**Search among crystals with the rutile structure for a given electronic permittivity**

Which of 11 crystals with the rutile structure has an electronic permittivity of 4.90, within 0.20? Candidates are calculated one after another with PBE, run in VASP. The candidates and their band gap, taken from earlier calculations:

```
candidate  band gap (eV)
PbBr2                2.6
TiO2                 1.8
ZnCl2                3.0
CeO2                 1.9
ZnF2                 3.5
HfO2                 3.9
PbCl2                3.1
MgCl2                4.5
SrCl2                5.3
BeF2                 8.7
MgF2                 6.9
```

Previous results for crystals with the rutile structure indicate that a larger band gap mostly comes with a lower electronic permittivity. Candidates were chosen with this in mind. A first calculation, for TiO2, gives 7.92. Too high. Next comes MgCl2, whose band gap is larger (4.5 eV). Result: 2.97. The last two results, joined by a straight line, point to a band gap of about 3.4 eV. Nearest among those left is ZnF2 (3.5 eV), which gives 2.53. The result for ZnF2 moved away from the target, against the rule of thumb. So the band gap is not all that counts. The search continues. To bring the result up, CeO2 is calculated next, with a smaller band gap of 1.9 eV. It gives 6.34. A straight line through the last two points meets the target at a band gap of about 2.5 eV. PbBr2 is taken as nearest, at 2.6 eV, and gives 4.86. This crystal matches the target, so the search is stopped. Total: five runs.